The problem is to find which of 10 caesium vacancies has a defect formation energy of 0.9 eV, within 0.1 eV. The defect formation energy is calculated with PBE in the unnamed code, for one candidate at a time.

For each candidate, the outward shift of the neighbours has already been calculated. The table gives these values.

| candidate | crystal structure | defect | mean outward shift of neighbours (Å) |
|---|---|---|---|
| CsLaZnTe3 | Cmcm | Cs vacancy, cell of 35 atoms | 0.003 |
| CsCaCl3 | Cmmm | Cs vacancy, −1.5% biaxial strain in the (110) plane, cell of 29 atoms | 0.111 |
| Cs4PtIrF12 | P-3m1 | Cs vacancy (site 2 of 2), cell of 35 atoms | 0.102 |
| Cs2Tl2Cl3F3 | R3m | Cs vacancy (12-fold site), cell of 29 atoms | 0.096 |
| Cs2SnCl6 | Fm-3m | Cs vacancy, cell of 35 atoms | 0.071 |
| Cs2Rb2BrCl3 | Pmm2 | Cs vacancy (site 2 of 2), +0.8% biaxial strain in the (100) plane, cell of 31 atoms | -0.047 |
| Cs2PtCl6 | Fm-3m | Cs vacancy, cell of 35 atoms | 0.059 |
| Cs4PBr | R-3m | Cs vacancy (next to 1 Br, 6 Cs and 3 P), cell of 23 atoms | -0.159 |
| Cs2SnI6 | Fm-3m | Cs vacancy, cell of 35 atoms | 0.064 |
| CsCu2Br3 | Cmcm | Cs vacancy, cell of 23 atoms | 0.035 |

Earlier results for caesium vacancies show that those with a larger outward shift of the neighbours mostly have a higher defect formation energy as well. This guides the choice of the next candidate.

Starting with the Cs vacancy in CsCu2Br3, we obtain 3.1 eV. Too high a value calls for a smaller outward shift of the neighbours. The next candidate is the Cs vacancy in Cs4PBr, at -0.159 Å, and it yields 0.9 eV. This meets the requirement, and the search is complete after two runs.